In this exercise we ask at which strain along [010] under uniaxial stress the density of Ge2SiN4 (Pm) reaches 4.68 g/cm³, within 0.01 g/cm³. We answer the question with LDA calculations in Quantum ESPRESSO. You are limited to the settings -1, 0, +1 and +2 %, and no runs can be made at values in between.

The first calculation, at 0 %, yields 4.74 g/cm³. Our current result is too high, and we know that stretching a crystal usually lowers its density. This tells us which side of the range to search, and the next run, with +1 %, gives 4.71 g/cm³. If we draw a straight line through the two most recent results, it meets the target near +2.0 %. We therefore run at +2 %, the closest setting we can use, and get 4.68 g/cm³. That is close enough to the target of 4.68 g/cm³, and the search stops after three runs.